Which of 13 crystals that contain nitrogen has a Debye temperature of 595.6 K, within 10.0 K? To find out, I calculated the Debye temperature with MACE-MPA-0 in MACE for one candidate after another. The table below gives the known mean atomic mass of every candidate.

\begin{tabular}{lrr}
\hline
candidate & structure & mean atomic mass (u) \\
\hline
Ga5Sb3N2 & C2 & 74.2 \\
Na3LiNb4N8 & R-3m & 35.0 \\
Hf2TeN2 & Immm & 102.5 \\
Al4Ga4As5PN2 & Cm & 51.3 \\
Ta5V3N8 & Fmm2 & 73.1 \\
TiAlN2 & P-4m2 & 25.7 \\
Hf2Ta3N5 & R-3m & 97.0 \\
Al3Ga3In2N8 & P-4 & 39.5 \\
SrAsNO2 & P4/mmm & 41.7 \\
Ta3WN4 & Imm2 & 97.8 \\
Sc5BN6 & R32 & 26.6 \\
CrMoN & P4/nmm & 54.0 \\
Mn8CN & Fm-3m & 46.6 \\
\hline
\end{tabular}

For crystals that contain nitrogen, the earlier data suggest a pattern: the mean atomic mass and the Debye temperature mostly move in opposite directions. So when I needed a lower Debye temperature, I looked at candidates with a higher mean atomic mass. The search began with Hf2Ta3N5, which gave a Debye temperature of 344.6 K. That is too low, so I moved to a crystal with a lower mean atomic mass: Mn8CN, at 46.6 u. It gave 557.1 K. Following a straight line through the last two results leads to a mean atomic mass of about 37.5 u. I ran Al3Ga3In2N8, the nearest remaining candidate at 39.5 u, and obtained 598.4 K. This crystal is the one I was looking for, so the search ends here.